We want to know at which biaxial strain in the (0001) plane the maximum zone-centre phonon frequency without LO shift of CdHgTeS (P3m1) comes to 328.6 cm⁻¹, give or take 1.0 cm⁻¹. The calculations were done with Stillinger-Weber in LAMMPS 22 Jul 2025. Keep in mind that we can run it at -2, -1, 0, +1 and +2 %, and at no other setting.

The first run, at +1 %, gave 322.9 cm⁻¹. That is too low, and from one run alone it isn't clear which way to go, so the second run was at +2 %. It gave 316.9 cm⁻¹. The linear estimate from the two latest runs is about 0.0 %. At 0 %, the nearest setting available, the result was 328.3 cm⁻¹. That meets the target within the tolerance, so there was no need to go further. In all, the search used three runs.

Here are all the runs described above, in the order I made them.

| strain (%) | max. phonon at Γ, no LO shift (cm⁻¹) |
|---|---|
| 1 | 322.9 |
| 2 | 316.9 |
| 0 | 328.3 |